Goal: an elastic constant C11 of 209.4 GPa, within 8.0 GPa. Candidates: 10 crystals of space group Pm-3 that contain nickel. Method: PET-OMat-S in UPET 0.3.1, one candidate per run.

The table below gives the formation energy for each candidate. The values come from earlier calculations.

```
candidate  formation energy (eV/atom)
Ti6ZnNi                       -0.1449
Ta6AlNi                       -0.1165
NiRuMo6                        0.0355
CoNiMo6                        0.0441
Zr6ZnNi                       -0.0897
ZnNiW6                         0.2086
Ta6ZnNi                       -0.0182
Nb6ZnNi                       -0.0304
Ti6AlNi                       -0.2057
Mn6FeNi                        0.0126
```

For crystals of space group Pm-3 that contain nickel, those with a higher formation energy mostly have a higher elastic constant C11. This guides the choice.

The first candidate is Ta6ZnNi. Its elastic constant C11 comes out as 359.3 GPa. This is too high, so we need a lower formation energy. Ti6AlNi has -0.2057 eV/atom. Its result is 200.0 GPa. A linear estimate from the last two results gives a formation energy of about -0.1946 eV/atom. The closest remaining candidate is Ti6ZnNi (-0.1449 eV/atom). Its result is 210.7 GPa. The result meets 209.4 GPa. This is the crystal we sought, found after three runs.